The Young's modulus across crystals that contain lead and how to locate a target value

Using MACE 0.3.16 with MACE-MPA-0, we calculate the Young's modulus of one candidate at a time until one of the 11 crystals that contain lead comes within 5.00 GPa of 49.48 GPa.

For each candidate, the volume per atom is known from previous calculations. We list these values first.

```
candidate                  volume per atom (Å³)
CaHf2Pb2 (P4/nmm)                          28.4
Sn2PbO4 (P4_2/mbc)                         18.7
Cd2Pb2Te2SeS (Pm)                          32.9
KPbCl3 (cubic perovskite)                  37.1
Li2MgPb (Heusler)                          20.2
CeNi4Pb (Cmmm)                             16.2
Li4CdRh2Pb (R3m)                           16.3
GeSnPb8C6 (F-43m)                          22.9
TaRuPb2O6 (P4/mmm)                         13.4
ZrRuPb2O6 (Fm-3m)                          13.8
SrZr2PbO6 (Fm-3m)                          14.8
```

For crystals that contain lead, earlier results give a useful rule: the volume per atom and the Young's modulus mostly move in opposite directions, so a larger volume per atom points to a lower Young's modulus. We let this guide the search.

Our first calculation is for CaHf2Pb2, with a result of 40.90 GPa. To bring the result up, we pick a crystal with a smaller volume per atom, namely Li2MgPb at 20.2 Å³. The calculation gives 31.65 GPa. Here the rule of thumb fails: Li2MgPb takes us further from the target. The volume per atom alone does not decide the result, but we continue. We fell short, so next comes Sn2PbO4, whose volume per atom of 18.7 Å³ is smaller. Its result is 36.53 GPa. The linear estimate gives a volume per atom of about 14.7 Å³. The nearest candidate left is SrZr2PbO6, whose volume per atom is 14.8 Å³, and its result is 209.35 GPa. A straight line through the last two results puts the target at a volume per atom of about 18.4 Å³. Of the candidates left, Li4CdRh2Pb comes nearest, with 16.3 Å³, and it gives 52.55 GPa. This crystal meets the target of 49.48 GPa within the tolerance, so it is the one we were looking for. The search took five runs.